**Searching crystals with the half-Heusler structure that contain gold for a given effective electron mass**

This page records a search among 8 crystals with the half-Heusler structure that contain gold for an effective electron mass of 0.287 mₑ (tolerance 0.010 mₑ). Each candidate was calculated individually with PBEsol as implemented in Quantum ESPRESSO.

For each candidate, the minimum direct gap has already been calculated. These values are collected below.

```
candidate,minimum direct gap (eV)
TiAlAu,0.8
HfAlAu,0.7
ZrGaAu,0.6
HfGaAu,0.9
HfInAu,0.8
TiGaAu,0.9
ZrAlAu,0.5
TiInAu,0.8
```

Earlier results for crystals with the half-Heusler structure that contain gold show that those with a larger minimum direct gap mostly have a larger effective electron mass. This tendency guides the choice of the next candidate. The first candidate is TiGaAu, whose effective electron mass comes out as 0.691 mₑ. To lower the result, a candidate with a smaller minimum direct gap is needed. ZrGaAu, at 0.6 eV, gives 0.367 mₑ. Linear estimate from the last two points: target at a minimum direct gap of about 0.5 eV. Closest remaining candidate: ZrAlAu, at 0.5 eV. Result: 0.294 mₑ. This is the crystal that was looked for, and the search concludes after three runs.